## Searching crystals of space group C2/m that contain oxygen for a target band gap

The search covers 11 crystals of space group C2/m that contain oxygen. The goal is a band gap of 2.035 eV within 0.100 eV, calculated for each candidate in turn with WC in FLEUR MaX-R8.1. Before these calculations, another method, r2SCAN, relaxed the structures. The table below lists the mean atomic mass of every candidate, which is already known.

| candidate | mean atomic mass (u) |
|---|---|
| Co3PdPt2O6 | 64.1 |
| Si3GeO8 | 23.7 |
| HfCdO3 | 67.8 |
| Sc2AlAg3O6 | 44.7 |
| HfTa3O8 | 70.8 |
| V2Zn2O7 | 31.3 |
| In2O3 | 55.5 |
| ScAl2Ag3O6 | 43.2 |
| Si3SnO8 | 27.6 |
| HfTi3O8 | 37.5 |
| SiGe3O8 | 31.2 |

Earlier results for crystals of space group C2/m that contain oxygen show that a higher mean atomic mass mostly goes with a smaller band gap. We use this to choose the next candidate. The search begins with HfTa3O8. The calculation yields a band gap of 0.000 eV. To raise the value, you take ScAl2Ag3O6, with a lower mean atomic mass (43.2 u), and obtain 1.574 eV. A straight line through the two latest results reaches the target at a mean atomic mass of about 35.1 u. The best match left is HfTi3O8 (37.5 u), and it yields 1.933 eV. From a linear estimate, the target sits at a mean atomic mass of about 35.9 u. V2Zn2O7, with 31.3 u, is the nearest candidate left and gives 1.988 eV. The value is close enough to 2.035 eV, so this crystal is the answer.